## Finding a crystal with a set density among crystals that contain scandium

Here the question was which of 10 crystals that contain scandium reaches a density of 6.6 g/cm³, to within 0.1 g/cm³. The candidates were done one after another with optB88-vdW in VASP. For each candidate, the mean atomic mass is already known, as listed below.

| candidate | mean atomic mass (u) |
|---|---|
| ScCuSO (Pmm2) | 39 |
| ScAg (CsCl type) | 76 |
| ScCu (CsCl type) | 54 |
| Ca2ScBiO6 (R-3) | 43 |
| YScSb4 (Amm2) | 103 |
| Sr2ScBiO6 (R-3) | 53 |
| ScInN2 (R-3m) | 47 |
| ScInCdC2 (P-4m2) | 59 |
| ScS (rock salt) | 39 |
| ScZnAsSe (R3m) | 66 |

For crystals that contain scandium, earlier results suggest a trend: the mean atomic mass and the density tend to rise together, so those with a higher mean atomic mass mostly have a higher density. This guides which one to pick.

For the first run I took Sr2ScBiO6, and the result is 6.2 g/cm³.

This is less than the target, which points toward a higher mean atomic mass. ScInCdC2, with 59 u, gives 5.6 g/cm³.

Against expectation, the result for ScInCdC2 is further from the target. The mean atomic mass is evidently not the whole story, so the search continues. Since the value falls short, the next candidate is ScAg, whose mean atomic mass of 76 u is higher. The result is 6.4 g/cm³.

The result is below the target. I therefore moved to a crystal with a higher mean atomic mass, namely YScSb4 (103 u), which gives 6.5 g/cm³.

That is close enough to 6.6 g/cm³, so the search stops with this crystal.